Looking for a target minimum direct gap among crystals of three elements

Take 10 crystals of three elements. We're looking for a minimum direct gap of 4.0 eV, to within 0.1 eV. We compute one candidate at a time, with rMS-RPBEl in VASP. The geometries here were relaxed with HSE06 first. These calculations used them as they were.

The table lists the mean atomic mass for each candidate. We have those numbers already.

```
candidate	structure	mean atomic mass (u)
CdZnS2	I-42d	60
Ga2B3N5	Cm	24
SrSnO3	I4/mcm	51
VInO4	I4_1/a	38
MgZrO3	R-3	33
ScInS2	P6_3/mmc	56
Ag2SeO4	Fddd	51
Hf2CN4	P-3m1	61
SrW2O6	C2/m	61
ZrCdO3	R-3	50
```

Earlier results for crystals of three elements show a pattern. Those with a higher mean atomic mass mostly have a smaller minimum direct gap. We use that to pick the next candidate.

We start with Hf2CN4. Its minimum direct gap comes out at 2.9 eV.

That's below the target. We go for a lower mean atomic mass: SrSnO3, with 51 u. Result: 2.2 eV.

The rule of thumb didn't hold for SrSnO3. Its result is further from the target. The mean atomic mass alone doesn't decide it. We carry on. Since the value is too low, the next candidate should have a lower mean atomic mass. VInO4, with 38 u, gives 2.1 eV.

The result for VInO4 moved away from the target. That goes against the rule of thumb. So the mean atomic mass isn't all that counts. We keep going. With the result too low, a candidate with a lower mean atomic mass is selected, namely Ga2B3N5 at 24 u. It yields 4.0 eV.

That is within the tolerance of the target. So we have found it, after four runs.